The thickness of a film with (11-20) faces at which the work function of W2SiC (P-6m2) reaches 4.56 eV within 0.01 eV is sought. It is determined by PBEsol calculations with the unnamed plane-wave code. Results can be obtained at 5.9, 7.4, 8.9 and 10.4 Å and at no intermediate or additional settings.

Starting at 8.9 Å, the result is 4.53 eV. Since the result is too low and one run does not show the direction, 5.9 Å is tried next. The result is 4.39 eV.

This moved away from the target, so the next run is made at 10.4 Å on the other side, yielding 4.56 eV. The target of 4.56 eV is thus met within the tolerance, and the search is concluded after three runs.

The table below gives every run described above, in the sequence in which the runs were carried out.

| thickness (Å) | work function (eV) |
|---|---|
| 8.9 | 4.53 |
| 5.9 | 4.39 |
| 10.4 | 4.56 |